Among 9 films that contain oxygen, we want one with an electron affinity of 2.5 eV, give or take 0.1 eV. The calculations use r2SCAN+rVV10 in VASP 6.6.1 and treat one candidate per run. The geometries used here come from an earlier relaxation with r2SCAN.

The following table gives the band gap for each candidate, as obtained in earlier calculations.

| candidate | crystal structure | film | band gap (eV) |
|---|---|---|---|
| Ta2O5(010) | Pmmn | 19.5 Å | 1.45 |
| GeO2(110) | rutile | 15.6 Å | 2.14 |
| CsReO4(001) | I4_1/amd | 14.7 Å | 4.50 |
| ZrO2(100) | P4_2/nmc | 3.6 Å | 4.03 |
| BiVO4(110) | I4_1/amd | 7.7 Å | 2.42 |
| LaVO4(110) | I4_1/amd | 10.5 Å | 3.21 |
| ScAl2GaO6(10-10) | P-3m1 | 10.9 Å | 2.96 |
| In2O3(0001) | R-3c | 7.4 Å | 2.06 |
| CdO(11-20) | wurtzite | 5.5 Å | 1.10 |

In earlier results for films that contain oxygen, the electron affinity has mostly been smaller where the band gap is larger, so the band gap serves as a guide for picking candidates.

We start with In2O3(0001), which gives 4.7 eV. The target lies below this result, so the search continues with ZrO2(100), which has a larger band gap of 4.03 eV. It yields 2.4 eV. That settles it after two runs: this crystal is the one we were looking for.